**Candidates among gold-doped crystals for a wanted change in volume per atom**

The target was a change in volume per atom of 0.9 %, within 0.1 %. The candidates were 9 gold-doped crystals. I calculated one at a time, with PET-OMAD-S in UPET.

The table lists the distance to the site's neighbours of every candidate. These values come from earlier calculations.

| candidate | crystal structure | defect | mean distance to neighbours (Å) |
|---|---|---|---|
| InCuSe2 | I-42d | Au-doped, cell of 32 atoms | 2.560 |
| Al2Cu | P-3m1 | Au-doped, +2% biaxial strain in the (0001) plane, cell of 27 atoms | 2.781 |
| SnPbSe2 | P1 | Au-doped, cell of 24 atoms | 2.918 |
| HfN | rock salt | Au-doped, cell of 54 atoms | 2.409 |
| Mg2GaAgS4 | Pmn2_1 | Au-doped, cell of 32 atoms | 2.491 |
| Ti2Ag | I4/mmm | Au-doped, cell of 27 atoms | 2.883 |
| Na3In2Ag | Fd-3m | Au-doped, cell of 24 atoms | 2.902 |
| Pb2TeSe | Pm | Au-doped, cell of 24 atoms | 2.934 |
| CaMg3 | Fm-3m | Au-doped, cell of 32 atoms | 2.989 |

The choice follows a trend seen for gold-doped crystals: where the distance to the site's neighbours is larger, the change in volume per atom is mostly smaller. The first candidate was Au-doped Ti2Ag. Its change in volume per atom came out at -0.2 %. The value was too low, so the next candidate needed a smaller distance to the site's neighbours. Au-doped Al2Cu has 2.781 Å. Its result was 0.9 %. This one fits, so I stopped here.